### A search among crystals of four elements for a given mean nearest-neighbour distance

This page tracks a search through 12 crystals of four elements for a mean nearest-neighbour distance of 2.11 Å within 0.03 Å, with each candidate calculated separately in the unnamed plane-wave code at the r2SCAN level. Below, each candidate is shown with its mean atomic mass, known beforehand.

```
candidate	structure	mean atomic mass (u)
NbAlPb2O6	I4mm	63.03
La2MgGeO6	R-3	47.07
NaLaHf2O6	Fm-3m	61.49
Nb3CoNi4Si4	Pm	57.06
Li2In2SeS3	C2	52.33
KNaAl2Te4	I422	78.31
LuYGa2O6	Imm2	49.93
TiAl2BiO6	R32	40.68
Sr4NbRhO8	C2/m	48.16
In8CoCuPd2	I4/mmm	104.49
ZrTaW2Si8	C222	72.04
Cs3La3Si2I4	Cc	114.94
```

To pick candidates, we rely on what earlier results for crystals of four elements show: those with a higher mean atomic mass mostly also have a larger mean nearest-neighbour distance. The search begins with ZrTaW2Si8, at 2.52 Å. That is too high, so a crystal with a lower mean atomic mass is next: Sr4NbRhO8, whose mean atomic mass is 48.16 u. It gives 2.12 Å. This is the crystal we were looking for, so the search ends here, after two runs.